Target: a minimum direct gap of 1.664 eV for Al2Ga2InP5 (I-4m2), within 0.007 eV. Calculations with r2SCAN+rVV10 in VASP search over biaxial strain in the (001) plane. The structures used here were relaxed with PBEsol in advance. Only the settings -4.5, -3, -1.5 and 0 % are available for runs.

A first calculation at -3 % yields 1.705 eV.

One run cannot tell which way lowers the value. A run at -1.5 % gives 1.662 eV.

That meets the target of 1.664 eV within tolerance. The search stops here, after two runs.

Interpolating between runs puts exactly 1.664 eV at about -1.57 %.